**Tuning SrZrTiPbO6 (P4mm) to a chosen band gap by varying the strain along [001] under uniaxial stress**

This search asks which strain along [001] under uniaxial stress gives SrZrTiPbO6 (P4mm) a band gap of 3.84 eV, within 0.01 eV. The calculations are done with GLLB-SC in GPAW 26.7.0. The geometries used here come from an earlier relaxation with PBEsol. Runs can be done at -3, -1.5, 0, +1.5 and +3 %, but not at any setting in between or beyond.

Our starting point is 0 %, which gives 3.72 eV. Since the result is too low and the direction is not yet known, we make a second run at -1.5 %. The result is 3.81 eV. The change helped, just not enough, so we push on to -3 %. The result there is 3.84 eV. This result is close enough, so no further runs are needed.